# In search of the right strain along [111] under uniaxial stress: the volume per atom of SrS (rock salt)

For SrS (rock salt), I searched for the strain along [111] under uniaxial stress that sets its volume per atom to 26.907 Å³, within 0.030 Å³, using PET-OMAD-S in UPET 0.3.1. I could only run the calculations at 0, +1.2, +2.4 and +3.6 %, so the answer has to come from those settings.

The first calculation, at 0 %, comes out at 26.594 Å³. So far the value was too low. It is well established that stretching a crystal usually gives it more volume, so the next setting to try was +1.2 %, and it gave 26.721 Å³. Drawing a straight line through the last two results, I expect the target near +3.0 %. I ran the closest available setting, +2.4 %, and got 26.857 Å³. Right direction, not far enough. The next run, at +3.6 %, gives 26.998 Å³. Here the search comes up empty. The results for +2.4 % and +3.6 %, two neighbouring settings, lie on either side of the target of 26.907 Å³, but both fall outside the tolerance. +2.4 % is the closer, giving 26.857 Å³, and a straight line between the two reaches the target near +2.8 %.